Finding the biaxial strain in the (11-20) plane at which MgZnO2 (P3m1) reaches a target in-plane stress

At what biaxial strain in the (11-20) plane is the in-plane stress of MgZnO2 (P3m1) -2.361 GPa, to within 0.300 GPa? We find out with PBE calculations in VASP. Runs are possible only at -1.5, -0.75, +0.75 and +1.5 %.

The first run, at +0.75 %, gives 1.321 GPa. With the value too high, the search turns to -0.75 %, because more stretching needs more tensile stress. The run gives -1.280 GPa. A straight line through the last two runs reaches the target near -1.37 %. The nearest available setting is -1.5 %, which gives -2.474 GPa. The result is close enough to the target of -2.361 GPa. The search stops here.

This table collects the runs described above and keeps their original order.

```
strain (%)  in-plane stress (GPa)
0.75                        1.321
-0.75                      -1.280
-1.5                       -2.474
```